This search identifies, among 11 films with (100) faces, a crystal whose minimum direct gap equals 4.6 eV within 0.1 eV, calculating one candidate at a time (PBEsol, GPAW 26.7.0). Earlier calculations give the mean nearest-neighbour distance of each candidate:

```
candidate        crystal structure    film  mean nearest-neighbour distance (Å)
Zn2HgSeS2(100)                Imm2   3.9 Å                               2.3095
ScTaO4(100)                  I-4m2   5.9 Å                               1.9300
Sr2ZrTiO6(100)                I4/m   5.6 Å                               2.0039
In3SbAs2(100)                I-4m2   4.4 Å                               2.6241
Cd2HgSe2S(100)                Imm2   6.4 Å                               2.5456
SiO2(100)                   rutile  18.9 Å                               1.7605
In3As2P(100)                 I-4m2   8.5 Å                               2.5725
NaGeNO(100)                 Pca2_1   5.6 Å                               1.8686
AgBiSCl2(100)                 Cmcm   8.0 Å                               2.5724
Pb6TeSe2S3(100)               C2/m  19.2 Å                               2.8722
PbClF(100)                  P4/nmm   8.1 Å                               2.5092
```

Earlier results show that films with (100) faces with a larger mean nearest-neighbour distance mostly have a smaller minimum direct gap. The selection follows this trend.

1. We start with AgBiSCl2(100), whose minimum direct gap comes out as 1.6 eV.
2. Since the value lies below the target, we turn to SiO2(100), whose mean nearest-neighbour distance is smaller at 1.7605 Å. It gives 4.6 eV.

This is the crystal sought, found after two runs.